TiO2 (I4_1/amd): band gap against biaxial strain in the (001) plane

We look for the biaxial strain in the (001) plane at which TiO2 (I4_1/amd) has a band gap of 2.27 eV. A deviation of up to 0.03 eV is accepted. Each run is a PBEsol calculation with the unnamed code. Runs can be done at -3, -1.5, 0, +1.5 and +3 % and nowhere else. Any answer has to come from one of these settings.

The first run, at 0 %, gives 2.11 eV. We are below the target. With one point the direction is unclear, so the next run is at −3 %. It yields 2.46 eV. A straight line through the last two runs reaches the target at about −1.4 %. The nearest available setting is −1.5 %, which gives 2.28 eV. This value is close enough to the target of 2.27 eV. The search took three runs.